At which strain along [0001] under uniaxial stress does the mean nearest-neighbour distance of Ti2GeC (P6_3/mmc) come to 2.292 Å, within 0.001 Å? I used SevenNet-l3i5 calculations in SevenNet to find out. My runs can be set up at 0, +1, +2 and +3 % and nowhere else.

At 0 %, the first run gives 2.283 Å.
The current value is too low. From physics, stretching a crystal usually moves its atoms apart. The next setting is therefore +1 %, and there the value is 2.287 Å.
A straight line through the last two runs reaches the target at about +2.2 %. The nearest setting available is +2 %, which gives 2.292 Å.
With this result the search is finished, after three runs in total.